Finding the pressure that gives HfMoO5 (I4mm) a wanted minimum direct gap

For HfMoO5 (I4mm), we look for the pressure that brings the minimum direct gap to 1.06 eV, within 0.01 eV. Each setting is calculated with PBEsol, using VASP. Only the following settings can be run: 0, 2.5, 5 and 7.5 GPa.

The first run, at 5 GPa, gives 1.00 eV. This is too low, and one run does not show which way to go, so a second run is made at 0 GPa. It gives 0.93 eV. The linear estimate from the last two runs is about 9.3 GPa. The nearest setting that can be used is 7.5 GPa. It gives 1.05 eV. Since this lies within the tolerance, the setting is accepted and the search ends.

The runs made so far are gathered in the following table, in order.

| pressure (GPa) | minimum direct gap (eV) |
|---|---|
| 5 | 1.00 |
| 0 | 0.93 |
| 7.5 | 1.05 |